Which of the crystals of space group Cmmm has the wanted Fermi velocity

Among 9 crystals of space group Cmmm, we look for one that reaches a Fermi velocity of 3.8 ×10⁵ m/s, within 0.3 ×10⁵ m/s, calculating each candidate with PBEsol in GPAW. For each candidate, the volume per atom is already known from earlier calculations:

| candidate | volume per atom (Å³) |
|---|---|
| NbMn | 14.03 |
| Cu3Ru | 12.06 |
| TiMo3 | 15.35 |
| TaSi | 15.43 |
| GaAg | 16.87 |
| Co2NiPt | 11.85 |
| InAg | 20.23 |
| AlAg | 16.55 |
| Fe3Ni | 11.03 |

The choice follows a trend from earlier results for crystals of space group Cmmm: those with a larger volume per atom mostly have a higher Fermi velocity.

A first calculation for TiMo3 yields 4.5 ×10⁵ m/s. A smaller volume per atom should bring the value down, so we try NbMn (14.03 Å³) and find 3.9 ×10⁵ m/s. The crystal thus fulfils the condition, and the search ends after two runs.